This search goes through 12 crystals of space group P-3m1 that contain iodine, one at a time, until one shows a band gap of 3.5 eV within 0.1 eV. Method: PBE in VASP.

The candidates, with formation energy as known from earlier calculations:

| candidate | formation energy (eV/atom) |
|---|---|
| Sr2H3I | -0.88 |
| Rb3I2Br | -1.68 |
| CsInI2 | -1.09 |
| Cs2MnCuI6 | -0.91 |
| Cs2RbSn3I9 | -1.05 |
| CsNaI2 | -1.47 |
| CsKI2 | -1.60 |
| Cs4InTl3I8 | -1.17 |
| La3C2I | -0.53 |
| Ag3I2Br | -0.31 |
| Cs4In3TlI8 | -1.11 |
| CsLiI2 | -1.39 |

Among crystals of space group P-3m1 that contain iodine, a higher formation energy has mostly gone with a smaller band gap in earlier results, so that guides which candidate to try. A first calculation for Cs4InTl3I8 gives 2.6 eV. Since the value is too low, CsLiI2 is tried next for its lower formation energy of -1.39 eV/atom. It gives 3.5 eV. That matches the target of 3.5 eV within the tolerance. Search done after two runs.